To determine the share of S replaced by Se at which WS2 (single layer) attains a lattice parameter a of 3.3080 Å, within 0.0050 Å, a series of PBE calculations was carried out in VASP. Calculations are available only at 0, 12.5, 62.5, 87.5 and 100 %, so the search is confined to these settings.

The value obtained at 87.5 %, the starting point, is 3.2981 Å.

Since the value falls short of the target and one run gives no indication of direction, the next calculation is placed at 100 %, yielding 3.3112 Å. That result falls within the tolerance, which brought the search to an end.